Task: find, among 11 crystals that contain sulfur, a crystal whose Young's modulus is 298.37 GPa (tolerance 7.00 GPa). Method: PET-OMAD-S, program: UPET 0.3.1, one candidate per run.

For each candidate, the volume per atom is already available from previous calculations:

| candidate | structure | volume per atom (Å³) |
|---|---|---|
| FeS2 | Pnnm | 13.00 |
| SrLi2GeS4 | I-42m | 20.38 |
| ScCuS2 | P3m1 | 17.48 |
| ScNbCS | R3m | 13.87 |
| Y3ScS4 | Pm-3m | 19.62 |
| Mg4Te3S | Cm | 30.25 |
| Mg3Zn4HgS8 | R3m | 21.13 |
| ZnIn4HgS8 | F-43m | 22.08 |
| Mg2Zn2CdS5 | I-4m2 | 21.57 |
| MgZn3S4 | P-43m | 20.02 |
| Ge4TeS3 | R-3m | 20.62 |

Within crystals that contain sulfur, earlier results show that candidates with a larger volume per atom mostly have a lower Young's modulus. The next candidate is chosen accordingly.

Mg3Zn4HgS8 is calculated first and gives 61.85 GPa. Since the value is below the target, we move to a smaller volume per atom and take FeS2, whose volume per atom is 13.00 Å³. The result is 301.69 GPa. The tolerance is met, and the search ends with this crystal.